For BeO (wurtzite), the lattice parameter a depends on the share of O replaced by P. Runs with PBEsol in the unnamed plane-wave code find the share of O replaced by P that gives 2.7172 Å, within 0.0020 Å. Only the settings 0, 2.78, 4.17 and 6.25 % can be computed.

Start at 0 %. The run gives 2.6928 Å.
The value from the first run is too low. That run used an extreme setting, so only one direction is left. We take 4.17 % next. The result is 2.7277 Å.
The last two runs define a straight line. It meets the target near 2.9 %. The closest setting is 2.78 %, which gives 2.7167 Å.
The result is close enough to the target. No further run is needed.

The runs are collected in the table below. The order is that of execution.

| share replaced (%) | a (Å) |
|---|---|
| 0 | 2.6928 |
| 4.17 | 2.7277 |
| 2.78 | 2.7167 |